**Adjustment of strain along [001] under uniaxial stress to reach a chosen uniaxial stress for TaVMoO8 (Cm)**

The question addressed here is at which strain along [001] under uniaxial stress the uniaxial stress of TaVMoO8 (Cm) equals 1.21 GPa to within 0.10 GPa. Calculations with PET-OMat-S in UPET are used to answer it. The available runs are restricted to the settings -2, -1, +1 and +2 %.

The search starts at -2 %, where the result is -2.43 GPa. It is known that more stretching needs more tensile stress. With the present value too low, the appropriate next setting is -1 %, and it gives -1.19 GPa. Drawing a straight line through the two most recent results gives about +0.9 % for the target. The run at +1 %, the nearest available setting, gives 0.84 GPa. The last step moved in the right direction but not far enough. The next run, at +2 %, goes further and gives 1.46 GPa. The results for +1 % and +2 % enclose the target of 1.21 GPa, but both miss it by more than the tolerance, and no other setting lies between them. The best available result is 1.46 GPa, for +2 %. A linear estimate puts the target at about +1.6 %.